Here we search 12 crystals that contain molybdenum for a density of states near the Fermi level of 0.947 states/eV per atom, to within 0.030 states/eV per atom. Each candidate is calculated in turn with PBE, using CP2K. Structure relaxation was done separately, with PBEsol, ahead of the calculations reported here. Each candidate's mean atomic mass is already available. Here they are.

```
candidate	structure	mean atomic mass (u)
MoN	WC type	54.98
TaAlW2Mo4	R-3m	119.93
WMoN2	P3m1	76.95
MoN	I4/mmm	54.98
NbMo3N4	P-6m2	54.60
TaMoC2	P4/mmm	75.23
CrAlMo	I4mm	58.31
Rh3Mo2	P-3m1	100.13
TiMoB4	Pmmm	31.18
Hf2WMo2C5	R-3m	79.28
NiMo3	Cu3Au type	86.64
Ru3Mo	P6_3/mmc	99.79
```

Previous results for crystals that contain molybdenum point to a simple pattern. Where the mean atomic mass is higher, the density of states near the Fermi level is mostly higher as well, and the search follows that.

Candidate one is MoN (I4/mmm), and it gives 0.447 states/eV per atom.

The result is below the target. Moving to a higher mean atomic mass, we try Ru3Mo (99.79 u), which gives 0.965 states/eV per atom.

That is a match, which ends the search after two runs.